For Na4AsBr (I4/mmm), a volume per atom of 26.6 Å³ is targeted, with a tolerance of 0.1 Å³. The biaxial strain in the (001) plane is varied, and each setting is calculated with vdW-DF-C09 in SIESTA. The search is restricted to -3, -2, -1 and 0 %, since runs are possible at these settings alone.

The first run, at 0 %, gives 28.1 Å³. It is known that stretching a crystal usually gives it more volume. With the current value too high, this fixes the side on which the next setting lies. The run at −2 % gave 27.1 Å³.

Following a straight line through the two latest results, the target should lie near −3.0 %. The run is made at −3 % and yields 26.6 Å³. This result lies within the tolerance, so the search ends here.